Here it is shown how the strain along [001] under uniaxial stress can be found at which the mean nearest-neighbour distance of W5Te8 (C2/m) equals 2.681 Å to within 0.001 Å. Each run is a calculation with PBEsol in VASP 6.6.1. It should be kept in mind that runs are possible at -1.5, -0.75, 0, +0.75 and +1.5 % and at no other settings.

First, the calculation is run at 0 %, giving 2.677 Å. A value that is too low has been obtained. As stretching a crystal usually moves its atoms apart, the next run is made at +0.75 %. This run yields 2.681 Å. The difference from the target, 2.681 Å, is now within the tolerance, so the search can be ended.